### Tuning the mean nearest-neighbour distance of FeNi (C2/m) by thickness of a film with (001) faces

Goal: find the thickness of a film with (001) faces that brings the mean nearest-neighbour distance of FeNi (C2/m) to 2.446 Å, give or take 0.004 Å. Method: MACE-MPA-0, code: MACE 0.3.16. The setup allows runs at 4.3, 8.5, 12.8 and 17 Å and at nothing in between.

A first calculation at 4.3 Å yields 2.377 Å. Because the first run already used an extreme setting and its value was too low, the search can only move in one direction. We tried 12.8 Å next, which gives 2.454 Å. With the target bracketed by the runs at 4.3 Å and 12.8 Å, 8.5 Å is the natural next choice. It gives 2.445 Å. This is close enough to the target of 2.446 Å, and the search stops after three runs.